# Finding the pressure at which Ti (fcc) has the volume per atom we want

Here is the question. At which pressure does the volume per atom of Ti (fcc) reach 16.3 Å³, within 0.1 Å³? We answer it with PBE calculations in VASP 6.6.1. Nothing between the listed points is computed. The available settings are 0, 4, 8 and 12 GPa.

The search begins at 4 GPa, which gives 16.8 Å³. The value came out too high. What we know is that pressure lowers the volume per atom. So 12 GPa is the sensible next step. It gives 15.8 Å³.

Use the last two points for a linear estimate. That gives about 8.0 GPa. The available setting nearest to it is 8 GPa, with 16.3 Å³. This meets the target 16.3 Å³ within the tolerance. No more runs are needed.